**Looking through crystals that contain lead to match a required formation energy**

The task was to find which of 12 crystals that contain lead had a formation energy of -0.775 eV/atom, within 0.050 eV/atom. The formation energy was calculated with AM05 in VASP 6.6.1 for one candidate at a time. For each candidate, the volume per atom was known from earlier calculations. The values were as follows.

```
candidate           volume per atom (Å³)
LaPbP (P-6m2)                     26.165
Nb6GaPb (Pm-3)                    17.867
CdPbTeSe (R3m)                    27.866
Pb2SeS (P4/mmm)                   27.366
LiSnPb (P6_3/mmc)                 25.714
Ge2PbC (P-6m2)                    20.747
SrPbP (P-6m2)                     28.597
SnPb3Se4 (Pm-3m)                  28.201
SrPbPBr (Pmm2)                    41.664
BePbS2 (R-3m)                     18.106
Cd3Pb3B2C2 (P-6m2)                19.015
LiGePb (P6_3/mmc)                 22.085
```

Since earlier results for crystals that contain lead mostly paired a larger volume per atom with a lower formation energy, this was used to decide which candidate to try.

The first calculation was for Nb6GaPb, and the result was -0.052 eV/atom.

The value was too high. The next candidate therefore had a larger volume per atom: LaPbP, with 26.165 Å³, which gave -0.530 eV/atom.

A straight line through the last two results put the target at a volume per atom of about 30.418 Å³. Of the remaining candidates, SrPbP came closest, with 28.597 Å³, and it gave -0.425 eV/atom.

The result for SrPbP moved away from the target, against the rule of thumb, which showed that the volume per atom was not all that mattered. The search continued. To bring the value down, a candidate with a larger volume per atom was needed. The choice was SrPbPBr, at 41.664 Å³, and its result was -0.758 eV/atom.

This identified the crystal that had been sought, so no more candidates were checked.